This section searches for the strain along [100] under uniaxial stress that gives Al2Ga2As3P (Cm) a mean nearest-neighbour distance of 2.3946 Å, within 0.0010 Å, using PBE+D4 in CP2K 2026.2. Runs are limited to -2, -1, 0, +1 and +2 %, and no other setting can be chosen.

The search begins with a run at 0 %, which gives 2.4087 Å.

The current value is too high. Since stretching a crystal usually moves its atoms apart, the next setting has to lie on the side that corrects this, which is −2 %. It gives 2.3943 Å. This meets the target: at −2 % the value is 2.3943 Å. The search took two runs.